Screening crystals that contain lead for a target formation energy

This search covers 8 crystals that contain lead. It seeks a formation energy of -1.0413 eV/atom (tolerance 0.0600 eV/atom) and calculates it with PBE in VASP for one candidate at a time.

Candidates and their volume per atom, known from earlier calculations:

```
candidate   structure  volume per atom (Å³)
ZrRuPb2O6        I4/m                  13.5
Y4FePb12        Im-3m                  28.8
Mg2ZnPbTe4        R3m                  36.2
La2SnPbS6        I4/m                  26.1
HfSnPb2O6        Pmm2                  14.4
Si2GePbO8          Pm                  10.0
BaPb3S2O10         Cm                  17.2
Ti2SiPb        Pmn2_1                  18.9
```

Earlier results for crystals that contain lead show that those with a larger volume per atom mostly have a higher formation energy. This guides the choice here. First: BaPb3S2O10, with a formation energy of -1.6729 eV/atom. Below the target. A larger volume per atom is tried with La2SnPbS6 (26.1 Å³), which gives -1.0520 eV/atom. La2SnPbS6 hits the target of -1.0413 eV/atom with -1.0520 eV/atom, after two runs.